Among 12 films that contain gallium, I looked for one with an ionisation energy of 5.286 eV (within 0.030 eV), calculating candidates one by one with r2SCAN in GPAW. These values refer to structures relaxed beforehand with PBEsol.

From earlier calculations, the band gap is already available for all candidates:

| candidate | crystal structure | film | band gap (eV) |
|---|---|---|---|
| GaInTe2(11-20) | R-3m | 4.2 Å | 0.60 |
| GaInAsN(11-20) | P3m1 | 7.5 Å | 0.88 |
| Al2GaP2N(100) | Imm2 | 9.0 Å | 1.20 |
| GaAlAs2(11-20) | R3m | 16.0 Å | 1.24 |
| BaLiGaP2(100) | I-4m2 | 7.9 Å | 0.15 |
| GaAs(11-20) | wurtzite | 4.0 Å | 2.05 |
| Ga2O3(0001) | R-3c | 9.0 Å | 3.64 |
| Ga4InAs5(100) | I-4 | 4.6 Å | 0.69 |
| AlGaInP3(11-20) | P3m1 | 7.9 Å | 1.63 |
| Al2Ga3AsP4(010) | Cm | 5.8 Å | 0.64 |
| Al2GaAsP2(11-20) | P3m1 | 7.8 Å | 1.53 |
| GaInBP3(11-20) | P3m1 | 7.5 Å | 1.10 |

Earlier results for films that contain gallium show that those with a larger band gap mostly also have a higher ionisation energy, and this is used to guide the choice of candidates.

Starting with AlGaInP3(11-20), the result is 5.727 eV.

The value is too high. Moving to a smaller band gap, the next candidate was GaInBP3(11-20), with 1.10 eV, and it gave 5.305 eV.

That matches the target of 5.286 eV, so this crystal is the one looked for.